**Finding a crystal with a given minimum direct gap among crystals of three elements**

The task is to find, among 13 crystals of three elements, one with a minimum direct gap of 2.529 eV to within 0.200 eV. I run G0W0@HSE06 in VASP for one candidate after another. Before these calculations, I relaxed the crystal structures with PBEsol. For every candidate, the mean atomic mass is known in advance and given below.

| candidate | mean atomic mass (u) |
|---|---|
| AlBN2 (P3m1) | 16.5 |
| HgPtS2 (P3m1) | 114.9 |
| VCu3S4 (P-43m) | 46.2 |
| ZnCd3Te4 (P-43m) | 114.1 |
| CsMnSb (P4/nmm) | 103.2 |
| KMnSb (P4/nmm) | 71.9 |
| ScCrO3 (R3c) | 29.0 |
| GaBN2 (P3m1) | 27.1 |
| CsNa2As (Heusler) | 63.5 |
| NbGaF8 (Cmmm) | 31.5 |
| ZnGeAs2 (I-42d) | 72.0 |
| Al2AsP (Pmn2_1) | 40.0 |
| B4AsP3 (I-42m) | 26.4 |

In earlier results for crystals of three elements, the minimum direct gap mostly went down when the mean atomic mass went up. This guides the search. The first candidate is ScCrO3, with a minimum direct gap of 5.278 eV. Too high, so I move to a higher mean atomic mass and pick KMnSb (71.9 u). The result is 1.800 eV. The straight line through the last two results crosses the target at a mean atomic mass near 62.9 u. The nearest candidate still open is CsNa2As, with 63.5 u, and its result is 1.804 eV. Below the target. A crystal with a lower mean atomic mass comes next, VCu3S4 with 46.2 u, giving 2.598 eV. This meets the target: VCu3S4 has 2.598 eV, found in four runs.